Among 10 crystals of space group P6/mmm that contain iron, one with a minimum optical phonon frequency of 89 cm⁻¹, within 3 cm⁻¹, is wanted. The calculations are done with PET-OMat-S in UPET 0.3.1, candidate by candidate.

The table below collects the bulk modulus of the candidates, taken from earlier calculations.

| candidate | bulk modulus (GPa) |
|---|---|
| LaFe5 | 91.0 |
| FeNiSn2 | 97.5 |
| HfFe6Si6 | 178.6 |
| TaFe6Si6 | 183.5 |
| ZrFe6Si6 | 182.6 |
| LaFe3Si2 | 117.8 |
| ScFe3B2 | 203.2 |
| FeB2 | 199.0 |
| TiFe6Si6 | 178.1 |
| ThFe2H2 | 109.4 |

Earlier results for crystals of space group P6/mmm that contain iron show that those with a higher bulk modulus mostly have a higher minimum optical phonon frequency. We use this to guide the choice of the next candidate.

For ScFe3B2, the first candidate, the calculated minimum optical phonon frequency is 160 cm⁻¹. That is too high. Moving to a lower bulk modulus, we take ThFe2H2, whose bulk modulus is 109.4 GPa. Its result is 111 cm⁻¹. Too high. The next choice is LaFe5, with a lower bulk modulus of 91.0 GPa, and it yields 88 cm⁻¹. The search ends with LaFe5, whose value of 88 cm⁻¹ meets the target.